Runs with PBE+D3(BJ) in Quantum ESPRESSO are used to find the number of layers that brings the minimum direct gap of In2SeS (R3m) to 1.82 eV, within 0.05 eV. Calculations are available only at 1, 2, 3 and 4 layers.

The first result, at 2 layers, is 1.20 eV.

The result lies below the target, and one run cannot tell which way to move. Trying 4 layers gives 0.75 eV.

Since the last step went the wrong way, 1 layer, on the other side, comes next and gives 1.79 eV.

This is within the tolerance, so the search ends after three runs.

For reference, the runs are listed below in the order they were made.

| layers | minimum direct gap (eV) |
|---|---|
| 2 | 1.20 |
| 4 | 0.75 |
| 1 | 1.79 |